Locating a crystal with a given formation energy among crystals of space group R3

A formation energy of -0.417 eV/atom is wanted, within 0.100 eV/atom. The candidates are 15 crystals of space group R3. Each is calculated in turn, with PBEsol in the unnamed code. For each candidate, volume per atom has already been calculated. The results are given in the table.

| candidate | volume per atom (Å³) |
|---|---|
| Cd2GeSnO6 | 11.4 |
| LiAgBi2O6 | 13.6 |
| SrSnSb | 34.5 |
| LiSn2BiO6 | 12.6 |
| Mn2FeAgO6 | 10.1 |
| TiCr3Se6 | 18.6 |
| Sc2AlInO6 | 11.0 |
| SrAl3Ge3Pb2H3 | 18.7 |
| LiTa2AgS6 | 19.0 |
| Gd3GaO6 | 13.3 |
| AlGa3O6 | 9.4 |
| Zr3Si3N8 | 11.6 |
| AlIn3O6 | 11.5 |
| GaInO3 | 11.6 |
| MgZnW2O6 | 10.5 |

Earlier results for crystals of space group R3 show that those with a larger volume per atom mostly have a higher formation energy. This is used to guide the choice.

A first calculation is made for LiAgBi2O6. It gives -0.914 eV/atom. Too low a value is found. Next comes TiCr3Se6, whose volume per atom is larger, at 18.6 Å³. The result is -0.626 eV/atom. The value is too low. The next candidate, LiTa2AgS6, has a larger volume per atom (19.0 Å³). For it, -0.797 eV/atom is obtained. For LiTa2AgS6, the value moved the wrong way. The volume per atom is therefore not the only factor. The search goes on. Being below the target, this calls for a larger volume per atom. SrSnSb, at 34.5 Å³, gives -0.464 eV/atom. The target of -0.417 eV/atom is met by this crystal. The search stops here.